## Matching a prescribed minimum direct gap within a set of crystals that contain zinc

This section seeks, among 9 crystals that contain zinc, one whose minimum direct gap is 5.44 eV within 0.10 eV. Each candidate is calculated in turn with HSE03 in VASP 6.6.1. Structural relaxation had already been done with PBEsol, and the calculations use those structures. Listed below is the mean atomic mass of each candidate, which is already known.

```
candidate   structure  mean atomic mass (u)
Zn3BeSeS3        P3m1                    48
ZnSiO3           Pnma                    28
ZnSiAs2         I-42d                    61
ZnHgS2           P3m1                    83
Zn3Cd2Te5         R3m                   106
ZnBeS2          P-4m2                    35
Mg2Zn2SeS3       P3m1                    44
Zn2HgTe2Se      I-4m2                   111
MgZnHgS3         P3m1                    64
```

Within crystals that contain zinc, earlier results show that the minimum direct gap is mostly smaller where the mean atomic mass is higher. This tendency guides the selection.

First, ZnHgS2 is calculated, giving a minimum direct gap of 1.30 eV. Next comes ZnSiO3, chosen for its lower mean atomic mass of 28 u because the last result was too low, and it yields 5.49 eV. With this result inside the tolerance, the search among crystals ends after two runs.